Search over strain along [100] under uniaxial stress for a target band gap in ZrHfBr4Cl4 (P2)

For ZrHfBr4Cl4 (P2), we searched for the strain along [100] under uniaxial stress at which the band gap equals 2.893 eV to within 0.005 eV, using PBE+D3(BJ) as implemented in GPAW 26.7.0. The setting can take only the values -1.5, 0, +1.5 and +3 %, and no other values were available for the calculations.

At +1.5 %, the first calculation yields 2.853 eV.

This is too low, and a single run does not show in which direction to move, so a second run was made at 0 %. It gives 2.892 eV.

This is within the tolerance, so the search is complete.